### Screening crystals of space group Cmc2_1 by band gap

Target: a band gap of 0.392 eV, within 0.020 eV. Candidates: 11 crystals of space group Cmc2_1. Method: PBEsol in VASP 6.6.1, one calculation per candidate. Earlier calculations already give the mean nearest-neighbour distance of each candidate:

| candidate | mean nearest-neighbour distance (Å) |
|---|---|
| TaNb2N5 | 1.9910 |
| B3AsP2 | 1.9672 |
| Ag5AsS4 | 2.3978 |
| AlIn2As3 | 2.5139 |
| Ag5BiS4 | 2.4880 |
| MgZnCdO3 | 2.0082 |
| Cs2Te3 | 3.2154 |
| Ag5PS4 | 2.3428 |
| Ag5SbS4 | 2.4737 |
| Si2P2O | 1.8888 |
| In3AsP2 | 2.5595 |

Earlier results for crystals of space group Cmc2_1 show that those with a larger mean nearest-neighbour distance mostly have a smaller band gap, which helps guide the choice.

We start with In3AsP2. Its band gap comes out at 0.307 eV. The result is below the target. Moving to a smaller mean nearest-neighbour distance, we try Ag5SbS4 (2.4737 Å), which gives 0.625 eV. By a straight line through the two latest points, the target corresponds to a mean nearest-neighbour distance of about 2.5366 Å. We pick AlIn2As3, at 2.5139 Å, and get 0.384 eV. This crystal fits the target, and the search ends here.